## Matching an ionisation energy within films with (110) faces

Among 13 films with (110) faces, one with an ionisation energy of 5.3 eV (tolerance 0.2 eV) is wanted. Candidates are calculated singly with LDA in VASP. The geometries used here were relaxed with PBEsol in a separate step. Known values of band gap from earlier calculations are collected here for all candidates.

| candidate | crystal structure | film | band gap (eV) |
|---|---|---|---|
| HfGeTe4(110) | Cmc2_1 | 3.8 Å | 1.15 |
| AlGaO3(110) | C2/m | 11.6 Å | 1.93 |
| SiO2(110) | – | 11 Å, O at the surface | 3.60 |
| PtSnS4(110) | Imma | 10.2 Å | 0.56 |
| SiGe(110) | zinc blende | 9.8 Å, H-capped | 0.98 |
| MgZnTe2(110) | – | 11 Å, Te at the surface | 2.00 |
| TiC(110) | zinc blende | 6.7 Å | 0.30 |
| SiS2(110) | I-42d | 11.7 Å | 2.36 |
| SnPb4Se5(110) | I4/mmm | 12.1 Å | 0.59 |
| CaH2(110) | fluorite | 5.7 Å | 1.12 |
| GeSnO4(110) | I4_1md | 6.9 Å | 1.80 |
| Cs3I2Br(110) | P4/mmm | 6.3 Å | 3.56 |
| Mg5Zn5Te6S4(110) | – | 11 Å, S at the surface | 1.42 |

Earlier results for films with (110) faces show that those with a larger band gap mostly have a higher ionisation energy. This guides the choice of the next candidate.

The first candidate is Mg5Zn5Te6S4(110), with an ionisation energy of 5.6 eV. That is too high, so a crystal with a smaller band gap comes next: HfGeTe4(110), with a band gap of 1.15 eV. It gives 5.2 eV. With this result, the sought crystal is found and the search is complete.